At which biaxial strain in the (001) plane does Si10GeSn (Cm) reach a mean nearest-neighbour distance of 2.388 Å, within 0.002 Å? I worked this out with PBEsol calculations in VASP. Only -1.2, 0, +1.2 and +2.4 % are available as settings for these runs.

The run at 0 % came first, with 2.375 Å. With the current value too low, and given that stretching a crystal usually moves its atoms apart, the sensible next step was +2.4 %. It produced 2.396 Å. A straight line through the last two runs reaches the target at about +1.5 %. The nearest setting available is +1.2 %, which gave 2.387 Å. That was close enough, so the search ended after three runs.